We have 13 crystals with the zinc-blende structure that contain fluorine and want one with a density of 4.71 g/cm³, within 0.40 g/cm³. The density is calculated for one candidate at a time, with PBE using the unnamed code. For each candidate we already know the mean atomic mass, as the following table shows.

| candidate | mean atomic mass (u) |
|---|---|
| MoF | 57 |
| CaF | 30 |
| AsF | 47 |
| WF | 101 |
| ScF | 32 |
| TeF | 73 |
| NaF | 21 |
| AgF | 63 |
| TaF | 100 |
| InF | 67 |
| LiF | 13 |
| HfF | 99 |
| KF | 29 |

Among crystals with the zinc-blende structure that contain fluorine, earlier results show a general pattern: where the mean atomic mass is higher, the density is mostly higher as well. This helps guide the search.

For the first candidate, InF, the density is 4.10 g/cm³.

That is too low, so the next candidate should have a higher mean atomic mass: TeF, at 73 u. It gives 4.94 g/cm³.

Since the result lies within the tolerance of the target, this is the crystal we were searching for.